With r2SCAN in VASP, 11 films with (010) faces that contain molybdenum are calculated one at a time until a density of states near the Fermi level within 0.030 states/eV per atom of 0.865 states/eV per atom is found.

Values of mean nearest-neighbour distance from earlier calculations are given for all candidates in the table below.

| candidate | crystal structure | film | mean nearest-neighbour distance (Å) |
|---|---|---|---|
| MoSiGe(010) | Fdd2 | 8.8 Å | 2.4908 |
| W3Mo2(010) | Fmmm | 6.7 Å | 2.6817 |
| TiMo2S4(010) | C2/m | 6.3 Å | 2.3413 |
| TaWMo3(010) | Cm | 4.5 Å | 2.5631 |
| Ta2WMoSi8(010) | Cmm2 | 12.0 Å | 2.5384 |
| NbWMo(010) | Fmm2 | 6.8 Å | 2.7247 |
| MoP2(010) | Cmc2_1 | 22.3 Å | 2.2640 |
| HfNb2MoC4(010) | C2/m | 6.3 Å | 2.0845 |
| WMo2C3(010) | Cm | 8.7 Å | 2.1261 |
| Zr3Ru2MoSi3(010) | Amm2 | 17.7 Å | 2.5701 |
| Ta2W2Mo(010) | Cm | 4.5 Å | 2.6010 |

For films with (010) faces that contain molybdenum, previous results show that the density of states near the Fermi level is mostly higher where the mean nearest-neighbour distance is larger. The next candidate is chosen with this in mind. Candidate 1: Ta2WMoSi8(010). Result: 0.397 states/eV per atom. The result falls short of the target. The next candidate therefore has a larger mean nearest-neighbour distance: W3Mo2(010) (2.6817 Å), which gives 0.831 states/eV per atom. Linear estimate from the last two results: a mean nearest-neighbour distance of about 2.6929 Å. The closest candidate left is NbWMo(010), at 2.7247 Å, which gives 1.000 states/eV per atom. Search concluded without a match. On the results so far and the selection rule, the sought crystal should have a mean nearest-neighbour distance between 2.6817 Å and 2.7247 Å, yet none of the remaining candidates falls within that interval. The closest value obtained was that of W3Mo2(010), at 0.831 states/eV per atom.